# The share of Ba replaced by Sr at which BaO (NiAs type) reaches the wanted density

To find the share of Ba replaced by Sr at which BaO (NiAs type) has a density of 5.457 g/cm³ (within 0.040 g/cm³), I did a series of r2SCAN+D3(BJ) runs with the unnamed plane-wave code. The set-up only allows runs at 0, 33.3, 66.7, 83.3 and 100 %, so I can't check any intermediate values.

The first run, at 33.3 %, gave 5.950 g/cm³. That is above the target. To see which way the value moves, a second run was needed, and at 83.3 % it gave 5.374 g/cm³. The runs at 33.3 % and 83.3 % lie on either side of the target. A run at 66.7 %, between the two, gave 5.582 g/cm³. None of the available settings gets within the tolerance. The target of 5.457 g/cm³ sits between the results for 66.7 % and 83.3 %, adjacent settings, and the better of them is 83.3 % with 5.374 g/cm³. A linear interpolation suggests the target would be reached at about 77 %.

In case it's useful, here is the full set of runs, in the order they were done.

| share replaced (%) | density (g/cm³) |
|---|---|
| 33.3 | 5.950 |
| 83.3 | 5.374 |
| 66.7 | 5.582 |